Controlling the band gap of GaAs (zinc blende) by uniaxial strain along x

The question is at which uniaxial strain along x the band gap of GaAs (zinc blende) reaches 0.48 eV, within 0.01 eV. Calculations with PBEsol in the unnamed code answer it. Calculations are available only at -3.91, -2.65, -1.97, -0.48 and 0 %, so the answer must be chosen from these settings.

The search begins at 0 % with a value of 0.42 eV. The value from the first run, made at a limiting setting, falls below the target. The search therefore continues on the only side left, where −0.48 % gives 0.44 eV.

A linear estimate places the target at about −1.44 %. At −1.97 %, the nearest available setting, the result is 0.49 eV. This agrees with the target of 0.48 eV within the tolerance, so the search ends after three runs.

All runs discussed so far are collected in the following table in chronological order.

```
strain (%),band gap (eV)
0,0.42
-0.48,0.44
-1.97,0.49
```